We want to find the biaxial strain in the (001) plane at which the band gap of InP3O9 (Cc) reaches 4.459 eV, within 0.004 eV. To answer this, we run calculations with PBE in Quantum ESPRESSO. Only the settings -1.5, -1, -0.5 and 0 % are open to us for calculations.

The search starts at 0 %, where the result is 4.402 eV. I start at one end of the range, and the result falls short. This leaves settings on one side only. With −1 %, the value becomes 4.460 eV. This meets the target of 4.459 eV within the tolerance, and the search finishes after two runs.